We searched for the pressure that brought the minimum direct gap of Cd5Te3Se2 (I-4m2) to 0.45 eV, to within 0.01 eV, using PW91 calculations in ABINIT. The structures used here had first been relaxed with PBE. Only a fixed set of settings was available for the simulations: 0, 1, 3 and 4 GPa.

The first run, at 0 GPa, gave 0.39 eV.
An extreme setting opened the search and produced a value below the target. The next step therefore went the only way left, to 3 GPa, where the result was 0.55 eV.
Drawing a straight line through the two latest results suggested about 1.1 GPa. The nearest setting, 1 GPa, gave 0.45 eV.
That settled it. The result lay within the tolerance, and three runs had been enough.